The target is a density of states near the Fermi level of 0.432 states/eV per atom for SrMg2Ag (P4/mmm), with a tolerance of 0.010 states/eV per atom, and the setting to be varied is the share of Mg replaced by In. The calculations are done with PBEsol in the unnamed code. For this question, the available settings are 0, 25, 50, 75 and 100 %. Runs at any setting in between cannot be made.

The first calculation, at 0 %, gives 0.577 states/eV per atom. The search began at one of the two extreme settings, and the value obtained there was too high. This leaves only the settings on a single side as options, and 25 % was run next. It gave 0.547 states/eV per atom.

Since the target has not yet been reached but the direction is correct, the next calculation goes further, to 75 %, and gives 0.429 states/eV per atom. This is within the tolerance, and the search ends here after three runs.